Locating a prescribed minimum direct gap among crystals of space group P6_3mc

Target: a minimum direct gap of 3.46 eV within 0.09 eV. Candidates: 12 crystals of space group P6_3mc. Calculations: HSE06@PBE, GPAW, one at a time. Before these calculations, the structures had been relaxed with PBEsol.

Already available for all candidates is the mean atomic mass:

| candidate | mean atomic mass (u) |
|---|---|
| Al3InN4 | 31.5 |
| MgZn2Te3 | 89.6 |
| BeHgS2 | 68.4 |
| MgZn4O5 | 36.6 |
| Si2PbC3 | 49.9 |
| MgZn2O3 | 33.8 |
| AlGa2P3 | 43.2 |
| KSnAs | 77.6 |
| MgZnCdTe3 | 97.5 |
| Mg2SeS | 39.9 |
| KSnP | 62.9 |
| Mg2CdO3 | 34.8 |

In earlier results for crystals of space group P6_3mc, the minimum direct gap is mostly smaller where the mean atomic mass is higher. This is used to select among the candidates. For AlGa2P3, the first candidate, the minimum direct gap is 2.41 eV. Too low. Next candidate, lower in mean atomic mass: Al3InN4 (31.5 u), with 3.90 eV. Linear estimate from the last two results: mean atomic mass about 35.0 u. Closest remaining candidate: Mg2CdO3, at 34.8 u. Result: 2.52 eV. Since the last result is too low, the next candidate has a lower mean atomic mass: MgZn2O3, at 33.8 u, giving 3.18 eV. After four runs, the search ends without a match. The results and the search rule place the required mean atomic mass between 31.5 u and 33.8 u, and none of the untried candidates falls in that range. The nearest value obtained is MgZn2O3's, 3.18 eV.